Tuning the density of ZrNi2 (cubic Laves) by pressure

For ZrNi2 (cubic Laves), we look for the pressure that gives a density of 8.424 g/cm³ within 0.010 g/cm³, using PET-OMat-S calculations in UPET 0.3.1. The setup permits runs at 0, 1.5, 3 and 6 GPa. No intermediate or further settings enter the calculation.

The first run, at 6 GPa, gives 8.566 g/cm³. So far the value is too high. We know that pressure raises the density. The next run therefore uses 1.5 GPa and returns 8.348 g/cm³. Drawing a straight line through the last two results, we expect the target at about 3.1 GPa. The run at 3 GPa, the nearest setting, yields 8.423 g/cm³. The value falls within the tolerance. We stop the search.

All runs from this protocol appear below, in the order we carry them out.

| pressure (GPa) | density (g/cm³) |
|---|---|
| 6 | 8.566 |
| 1.5 | 8.348 |
| 3 | 8.423 |